### Minimum direct gap of Na2Te (antifluorite) as a function of pressure

Target for Na2Te (antifluorite): minimum direct gap of 2.585 eV, tolerance 0.030 eV. The setting varied is pressure. Calculations use AM05 in SIESTA. The grid of settings is fixed at 0, 2, 4 and 6 GPa, so every run has to use one of these.

At 0 GPa the result is 2.144 eV. Run one sat at the edge of the available settings and came out too low. With one side left to search, 2 GPa is next. Result: 2.383 eV.

Drawing a line through the last two results gives about 3.7 GPa. At 4 GPa the result is 2.571 eV. Done: 2.571 eV at 4 GPa. Three runs in all.